The question is which of 11 films that contain yttrium has a surface energy of 1.01 J/m², to within 0.02 J/m². We answer it with MACE-MPA-0 calculations in MACE, one candidate at a time.

Earlier calculations report the mean nearest-neighbour distance of all candidates, and the table below summarises these values.

```
candidate       crystal structure    film  mean nearest-neighbour distance (Å)
Y2Si3N4O3(100)            P-42_1m   3.8 Å                               1.7891
YCoCuP2(100)                I-4m2   5.8 Å                               2.3613
Y2HfO5(001)                  Cmcm  10.8 Å                               2.1132
YNi(001)                     Pnma   8.1 Å                               2.6412
YCuTeO(11-20)                P3m1   8.0 Å                               2.2855
LaYO3(11-20)                P-3m1   3.8 Å                               2.2067
YMgTl(10-10)                P-62m   6.5 Å                               2.9779
Y2GaSn2As(010)               Amm2   6.6 Å                               2.9833
YAl2N3(110)                Cmc2_1  15.0 Å                               1.9398
YAuPb(110)           half-Heusler  11.9 Å                               2.9247
YRh(110)                CsCl type   7.2 Å                               2.9199
```

We rely on earlier results for films that contain yttrium, in which a larger mean nearest-neighbour distance mostly accompanies a lower surface energy, to select among the candidates.

A first calculation for Y2GaSn2As(010) gives 0.81 J/m².

Since the result is too low, the next candidate has a smaller mean nearest-neighbour distance. For YRh(110) (2.9199 Å), we obtain 1.12 J/m².

This is too high, so we turn to a crystal with a larger mean nearest-neighbour distance: YMgTl(10-10), with 2.9779 Å, gives 1.00 J/m².

We reach the target with YMgTl(10-10), at 1.00 J/m², after three runs in total.